# Dependence of the mean nearest-neighbour distance of PbTiO3 (cubic perovskite) on pressure

The pressure at which PbTiO3 (cubic perovskite) attains a mean nearest-neighbour distance of 2.1062 Å, within 0.0030 Å, is sought through calculations with PBE in Quantum ESPRESSO. The computed data cover only the settings 0, 4, 8, 12 and 16 GPa.

Initially, at 4 GPa, the value is 2.1321 Å. The result is too high, and because pressure usually brings the atoms closer together, the correction points toward 12 GPa. The run there gives 2.1049 Å. The result matches the target of 2.1062 Å within the tolerance, so the search ends after two runs.